Minimum direct gap of In2SbCl (Pmn2_1) as a function of strain along [010] under uniaxial stress

Here the minimum direct gap of In2SbCl (Pmn2_1) should come out at 0.49 eV, within 0.01 eV. The unknown is the strain along [010] under uniaxial stress. We search for it with TPSS runs in VASP. Before these calculations, each crystal structure had been relaxed with PBEsol. Calculations can be run at -2, -1, 0, +1 and +2 %, and at no other setting.

We start at 0 %. The result is 0.57 eV. The result lies above the target, and one run gives no direction. So we also run at +1 %, which gives 0.53 eV.

On a straight line through the last two results, the target lies at about +2.0 %. At +2 %, the nearest available setting, we get 0.49 eV. The result falls within the tolerance. No further runs are needed.

All of these runs are collected in the following table. They appear in the order they were carried out.

```
strain (%)  minimum direct gap (eV)
0                              0.57
1                              0.53
2                              0.49
```